Elastic constant C33 screening across crystals of space group P4/mmm that contain palladium

Calculations with PBE in VASP 6.6.1, done one candidate at a time, were used to find which of 11 crystals of space group P4/mmm that contain palladium has an elastic constant C33 of 164.28 GPa, within 7.00 GPa. The table lists the formation energy for each candidate, from previous calculations.

```
candidate  formation energy (eV/atom)
FePd                          -0.0555
NiAu2Pd                        0.0048
ZnPd                          -0.5531
NiPd                           0.0299
Fe2PdPt                       -0.1471
Zn2NiPd                       -0.3783
PdPt                          -0.0298
NaScPd2                       -0.5651
PdIr                           0.1853
LaPd2Sn                       -0.6602
Fe3Pd2Pt                      -0.1157
```

Earlier results for crystals of space group P4/mmm that contain palladium show that those with a higher formation energy mostly have a higher elastic constant C33. That guides the choice here. I started with FePd. Result: 252.46 GPa. Since the value is too high, a lower formation energy is needed. Zn2NiPd, with -0.3783 eV/atom, gives 175.22 GPa. Too high, so next a crystal with a lower formation energy: ZnPd (-0.5531 eV/atom), which gives 160.93 GPa. This crystal meets the target within the tolerance. Total: three runs.